**Value of strain along [010] under uniaxial stress giving a required transverse strain for Ti6CN5 (P2/m)**

The transverse strain of Ti6CN5 (P2/m) is to reach −0.34 %, within 0.07 %, by choice of the strain along [010] under uniaxial stress. Runs use MACE-MPA-0 in MACE. Runs are possible only at the following settings: -3, -1.5, +1.5 and +3 %.

At −3 % the result is 0.72 %.
The current value is too high. It is known that a crystal that is stretched in one direction usually shrinks across it. The next setting is therefore +1.5 %, giving −0.34 %.
The target is met at +1.5 % with −0.34 %, after two runs.